### Finding the pressure that gives Sr2ZrTiO6 (I4/m) a chosen minimum direct gap

The task is to find the pressure at which Sr2ZrTiO6 (I4/m) has a minimum direct gap of 2.597 eV. A deviation of 0.007 eV is allowed. Each run uses PBE in CP2K. The runs are limited to 0, 1.5, 3 and 6 GPa.

A first run at 3 GPa gives 2.627 eV. The result is above the target. We do not yet know the direction. A second run at 1.5 GPa gives 2.593 eV.

The result agrees with 2.597 eV within the tolerance. The search ends after two runs. An interpolation between the runs puts exactly 2.597 eV at about 1.68 GPa.